### Finding the biaxial strain in the (100) plane that gives LiNiO2 (C2/m) a wanted Fermi velocity

We want the Fermi velocity of LiNiO2 (C2/m) to come to 1.443 ×10⁵ m/s, within 0.010 ×10⁵ m/s, by changing the biaxial strain in the (100) plane. Calculations with PBE in VASP show when it does. Before these calculations, the structures had been relaxed with a different method, PBEsol. The choice is limited to 0, +1.5, +3 and +4.5 %, the only settings at which runs can be made.

At +1.5 %, the first result is 1.471 ×10⁵ m/s. The value is too high. With only one run we cannot yet tell which direction lowers it, so a second run follows at +3 %: 1.633 ×10⁵ m/s. That step went the wrong way, so we try 0 %, on the other side. It gives 1.445 ×10⁵ m/s. That is close enough to 1.443 ×10⁵ m/s, so we stop.